Finding a crystal with a chosen mean nearest-neighbour distance among crystals of space group Pmn2_1

Our question: which of 12 crystals of space group Pmn2_1 has a mean nearest-neighbour distance of 2.7656 Å, within 0.0300 Å? We calculate the mean nearest-neighbour distance for one candidate at a time, with PBEsol in VASP.

Below is the known mean atomic mass of each candidate.

\begin{tabular}{lr}
\hline
candidate & mean atomic mass (u) \\
\hline
Ga2InSbAsP & 80.32 \\
InAu2Sn & 156.87 \\
RhIrO4 & 59.85 \\
GaInTeS & 86.05 \\
NiPtGe & 108.80 \\
B2PN & 16.65 \\
LiCuBr2 & 57.57 \\
LuTaO4 & 69.99 \\
Al2SeS & 41.25 \\
IrRuGe2 & 109.64 \\
CoPtSiGe & 88.68 \\
YTaO4 & 55.64 \\
\hline
\end{tabular}

For crystals of space group Pmn2_1, past results show a trend. When the mean atomic mass is higher, the mean nearest-neighbour distance is mostly larger as well. We let this guide the search.

We begin with GaInTeS. Its calculated mean nearest-neighbour distance is 2.5904 Å. With the result below the target, the search moved to NiPtGe, whose mean atomic mass is higher at 108.80 u, and obtained 2.3632 Å. The value for NiPtGe went the wrong way. A rule of thumb is only a tendency. Clearly the mean atomic mass is not the whole story. We keep searching. To bring the value up, the next candidate has a higher mean atomic mass: InAu2Sn (156.87 u). The result is 2.7708 Å. This crystal is the one we were looking for.